This problem asks for the share of Au replaced by Pd that brings the density of Au (fcc) to 18.8 g/cm³, within 0.1 g/cm³. Each run is a PBEsol calculation in SIESTA. Only the settings 0, 12.5, 62.5, 75 and 100 % are available for the runs.

The initial calculation at 0 % yields 19.0 g/cm³.

The first run, at the extreme setting, gave a value that was too high, which leaves only one direction open. The run at 12.5 % comes next and yields 18.3 g/cm³. No available setting meets the target of 18.8 g/cm³. The neighbouring settings 0 % and 12.5 % bracket it, yet both results fall outside the tolerance. The nearest is 0 %, at 19.0 g/cm³, and linear interpolation between the two places the target at about 4 %.